Data for crystals that contain cadmium: locating a given bulk modulus

A bulk modulus of 34.2 GPa, to within 0.7 GPa, is sought among 13 crystals that contain cadmium. Each candidate in turn is calculated with PBE in VASP 6.6.1.

For each candidate, the mean nearest-neighbour distance is already known from previous calculations and is tabulated below.

| candidate | structure | mean nearest-neighbour distance (Å) |
|---|---|---|
| CdHg2Te3 | P3m1 | 2.875 |
| ZnCd3TeSe3 | R3m | 2.601 |
| Mg3Cd3Te2SeS3 | P31m | 2.559 |
| Cd2TeSe | P3m1 | 2.734 |
| CdMoSnO6 | P312 | 2.005 |
| Mg4CdSe5 | R3m | 2.602 |
| Mg3CdTe2Se2 | Cmm2 | 2.678 |
| Mg2CdPI2Cl | P4/mmm | 2.843 |
| CdSe | P3_221 | 2.684 |
| MgCdGe2As4 | I-4 | 2.523 |
| ZnCdTe2 | Pmc2_1 | 2.725 |
| Cd4Hg2Te5S | P3m1 | 2.795 |
| ScInCdSe4 | P222 | 2.618 |

Earlier results for crystals that contain cadmium show that those with a larger mean nearest-neighbour distance mostly have a lower bulk modulus. This trend, which holds for crystals that contain cadmium, guides the choice of candidates.

The first calculation, for Mg4CdSe5, yields 45.3 GPa. This is too high, so the next candidate has a larger mean nearest-neighbour distance: Cd2TeSe, with 2.734 Å. It gives 39.3 GPa. A linear estimate based on the last two results puts the required mean nearest-neighbour distance at about 2.846 Å. The nearest candidate left is Mg2CdPI2Cl, with 2.843 Å, and the calculation gives 41.7 GPa. This goes against the rule of thumb: Mg2CdPI2Cl lies further from the target, showing that mean nearest-neighbour distance is not the whole story. The search goes on. Since the result exceeds the target, CdHg2Te3 is chosen next for its larger mean nearest-neighbour distance of 2.875 Å. Its value is 34.5 GPa. The crystal sought has therefore been found, after four runs.